This search covers 12 crystals of space group R3m that contain selenium. The target band gap is 1.610 eV, with a tolerance of 0.100 eV. One candidate at a time is calculated with mBJ, using VASP 6.6.1. The geometries come from an earlier relaxation with PBE, a separate method.

We know the mean atomic mass of each candidate in advance. The table shows these values.

| candidate | mean atomic mass (u) |
|---|---|
| GeSe | 75.80 |
| CrAgSeS | 67.72 |
| KCrSeS | 50.53 |
| Mg2Zn3SeS4 | 45.20 |
| CdHgTeSe | 129.89 |
| Mg2Cd3Te4Se | 97.52 |
| Mg5Te3Se2 | 66.23 |
| Zn5Te3Se2 | 86.76 |
| MgZnSe2 | 61.91 |
| KNbSe3 | 73.78 |
| Zn4TeSeS2 | 66.53 |
| Mg2SeS | 39.91 |

Within crystals of space group R3m that contain selenium, crystals with a higher mean atomic mass mostly show a smaller band gap. This comes from earlier results. It guides which candidate we try. CrAgSeS is the first candidate. It gives a band gap of 1.203 eV. This is below the target. A lower mean atomic mass should help. MgZnSe2 has a mean atomic mass of 61.91 u, and its result is 2.974 eV. A linear estimate from the last two results points to a mean atomic mass of about 66.38 u. The closest remaining candidate is Mg5Te3Se2, with 66.23 u. Its result is 2.844 eV. The value lies above the target. So the next candidate should have a higher mean atomic mass. We take Zn4TeSeS2, whose mean atomic mass is 66.53 u. The result is 1.580 eV. Zn4TeSeS2 meets the target. Its value is 1.580 eV.